Density of YNi4B (P6/mmm) as a function of pressure

We search for the pressure that brings the density of YNi4B (P6/mmm) to 7.655 g/cm³ ± 0.020 g/cm³, using SevenNet-0 in SevenNet. No settings other than 0, 2.5, 5, 7.5 and 10 GPa can be run.

Starting from 0 GPa gives 7.438 g/cm³. The search moves to 2.5 GPa, because the value is too low and pressure raises the density. The result there is 7.554 g/cm³.

The last two runs, joined by a straight line, point to about 4.7 GPa. At 5 GPa, the nearest setting available, the result is 7.666 g/cm³. This meets the target within the tolerance, which ends the search.